# Searching among crystals of space group R3m for a given density

We search 11 crystals of space group R3m for a density of 2.94 g/cm³, within 0.20 g/cm³, calculating one candidate at a time with PBE+D3(BJ) in VASP 6.6.1. The following list gives the known mean atomic mass for all candidates.

| candidate | mean atomic mass (u) |
|---|---|
| MoS2 | 53.4 |
| SO | 24.0 |
| BeHF | 9.7 |
| WS2 | 82.7 |
| AlTlTeO2 | 78.2 |
| BaTiO3 | 46.6 |
| CoO | 37.5 |
| MoSe2 | 84.6 |
| MoN2 | 41.3 |
| PbS | 119.6 |
| SbAs | 98.3 |

Among crystals of space group R3m, a higher mean atomic mass has mostly gone together with a higher density in earlier results. This trend, which we apply only within crystals of space group R3m, guides our choice.

1. The first candidate is SbAs, whose density comes out at 6.54 g/cm³.
2. The value is too high. A lower mean atomic mass should help, so we take CoO, whose mean atomic mass is 37.5 u, and obtain 5.62 g/cm³.
3. Since the result is above the target, we turn to a crystal with a lower mean atomic mass, namely BeHF (9.7 u). It gives 2.04 g/cm³.
4. On a straight line through the last two points, the target corresponds to a mean atomic mass of about 16.7 u. We therefore take SO, whose mean atomic mass of 24.0 u is the closest left, and obtain 2.83 g/cm³.

The search is thus finished after four runs, since this crystal is the one we set out to find.